### Finding the biaxial strain in the (001) plane that gives MgCu2 (cubic Laves) a chosen density

The question here is at which biaxial strain in the (001) plane the density of MgCu2 (cubic Laves) reaches 5.97 g/cm³, within 0.01 g/cm³. We answer it with PBEsol calculations in the unnamed code. Keep in mind that runs are possible only at -2, -1, 0, +1 and +2 %, and at no other setting.

First we try 0 %. The result is 6.03 g/cm³. The result is too high. It helps to recall that stretching a crystal usually lowers its density. Following that, we try +2 %, which gives 5.91 g/cm³. The linear estimate from the last two runs is about +1.0 %. We take +1 %, the nearest setting we have, which gives 5.97 g/cm³. That is within the tolerance of the target, so the search ends here.